We search 14 films that contain selenium for one with an electron affinity of 3.938 eV, within 0.080 eV, and calculate the electron affinity with PBE in VASP for one candidate at a time.

For each candidate, the band gap is already known from earlier calculations:

```
candidate            crystal structure                     film  band gap (eV)
Cd5Se4S(11-20)                     R3m                    8.7 Å          1.402
Zn5Se2S3(11-20)                    R3m                    3.9 Å          2.775
Zn3TeSe2(110)                        –  12 Å, Te at the surface          1.344
NaLaSeO(11-20)                     R3m                    8.0 Å          2.350
Hg3TeSeS(11-20)                   P3m1                    4.5 Å          1.203
InCuSeS(010)                        Cc                    8.1 Å          0.649
Cd2HgSeS2(11-20)                  P3m1                    6.4 Å          1.313
ZnSe(10-10)                   wurtzite                    7.0 Å          1.814
MgZnSeS(11-20)                    P3m1                   16.1 Å          2.183
Cs3RbAg2Au6Se6(010)                  –  11 Å, Ag at the surface          1.028
Cd5Te2Se2S(11-20)                  R3m                    6.7 Å          1.448
SiSnSeO3(100)                        –   9 Å, Se at the surface          0.466
Li2Se(110)                antifluorite                    4.3 Å          3.171
GaInTeSe(100)                       C2                    4.2 Å          1.295
```

The search relies on earlier results for films that contain selenium, in which a larger band gap mostly comes with a smaller electron affinity. For Cd5Se4S(11-20), the first candidate, we get 4.380 eV. To bring the value down, we take ZnSe(10-10), a crystal with a larger band gap of 1.814 eV. The result is 3.905 eV. This crystal is the one the search looks for, so it ends here.